Selecting from films with (010) faces by work function

Which of the 14 films with (010) faces reaches a work function of 4.74 eV, within 0.04 eV? To answer this, PBEsol calculations in GPAW are run for one candidate at a time. The table below lists the mean nearest-neighbour distance for each candidate, taken from earlier calculations.

| candidate | crystal structure | film | mean nearest-neighbour distance (Å) |
|---|---|---|---|
| WSiGe(010) | Pmmn | 8.0 Å | 2.59 |
| Si2Ge2SnC(010) | Imm2 | 7.7 Å | 2.24 |
| WMo4C5(010) | – | 14 Å, Mo at the surface | 2.14 |
| TiNbO4(010) | Cmmm | 10.1 Å | 1.93 |
| HfGe2(010) | Cmcm | 7.4 Å | 2.71 |
| Ta2AsP(010) | Imm2 | 10.2 Å | 2.51 |
| TaNbAsP(010) | Imm2 | 5.1 Å | 2.49 |
| Al2GaInTe3Se(010) | Immm | 14.6 Å | 2.81 |
| FeNiB2(010) | Pmc2_1 | 3.9 Å | 1.86 |
| MoAsP(010) | Cmc2_1 | 17.2 Å | 2.37 |
| FeCo(010) | Cmmm | 6.0 Å | 2.39 |
| TaWSi4(010) | Cmmm | 4.0 Å | 2.52 |
| TiPdSi2(010) | Pmc2_1 | 9.5 Å | 2.42 |
| ZrPtSi2(010) | Pmc2_1 | 13.8 Å | 2.54 |

The choice draws on earlier results for films with (010) faces: those with a larger mean nearest-neighbour distance mostly show a smaller work function.

First in line is FeCo(010), whose work function is 5.04 eV. This is too high, so a crystal with a larger mean nearest-neighbour distance is next: ZrPtSi2(010), with 2.54 Å. It gives 3.07 eV. Linear estimation from the last two results suggests a mean nearest-neighbour distance of about 2.41 Å. With 2.42 Å, TiPdSi2(010) is the nearest candidate left. It yields 4.71 eV. Its value matches the target of 4.74 eV within the tolerance, so the search ends here.